**A screen of crystals that contain bismuth for a chosen effective hole mass**

Among 10 crystals that contain bismuth, one with an effective hole mass of 1.396 mₑ, within 0.050 mₑ, was searched for by calculating candidates one by one with PBE+D3(BJ) in Quantum ESPRESSO 7.5. Values of the band gap from earlier calculations are available for all candidates and are collected in the table below.

| candidate | band gap (eV) |
|---|---|
| Bi3SbBr4O4 (I4mm) | 1.675 |
| BiSbI6 (R3) | 2.128 |
| Bi2IBr (Cm) | 0.408 |
| BiTeF (P6_3mc) | 0.995 |
| LiBiNF (R3m) | 1.446 |
| Bi4Te3S3 (Cm) | 0.486 |
| BiClO (P4/nmm) | 2.661 |
| BiSbI3Cl3 (P3) | 2.196 |
| BiSbTeSe2 (R3m) | 0.343 |
| BiSbBr2O2 (Imma) | 1.652 |

The choice of the next candidate was based on earlier results for crystals that contain bismuth, in which a larger band gap mostly accompanies a larger effective hole mass. Starting with BiSbI3Cl3, we obtain an effective hole mass of 1.662 mₑ. With the value above the target, we turned to BiSbI6, whose band gap is smaller at 2.128 eV, giving 1.346 mₑ. At 1.346 mₑ, BiSbI6 satisfies the condition.